### Finding a crystal with a set effective electron mass among crystals that contain oxygen

This brief looks among 14 crystals that contain oxygen for one with an effective electron mass of 0.51 mₑ, with a tolerance of 0.02 mₑ. Runs use PBEsol in Quantum ESPRESSO 7.5, one candidate at a time. Earlier calculations give the band gap of each candidate:

```
candidate,structure,band gap (eV)
HfSiSnO6,P2,3.5
IClO,R-3,1.0
SrHf2PbO6,Amm2,3.4
MgZn6O7,C2/m,1.2
Ga3AsP2O12,C2,3.7
TaSbO5,Pm,1.3
RbLaO2,R-3m,3.4
GaInP2N4O2,P1,3.0
LiTaSiO5,C2/c,3.8
ZnAlInO4,R3m,1.8
Rb3BrO,Pm-3m,0.4
CaPb2O5,C2/c,0.4
HfSnO4,Cmmm,2.3
Zr2GeSnO8,Pmm2,1.0
```

Among crystals that contain oxygen, a larger band gap has mostly gone with a larger effective electron mass in earlier results. This guides which candidate I try next. My first run is for TaSbO5. The effective electron mass is 0.47 mₑ. That is too low, so I turn to a crystal with a larger band gap: ZnAlInO4, at 1.8 eV. It gives 0.25 mₑ. The run for ZnAlInO4 goes against the tendency. Other factors besides the band gap matter. Since the value falls short, I move to a larger band gap and choose GaInP2N4O2 (3.0 eV). The result is 0.52 mₑ. This crystal fits the requirement. Search complete.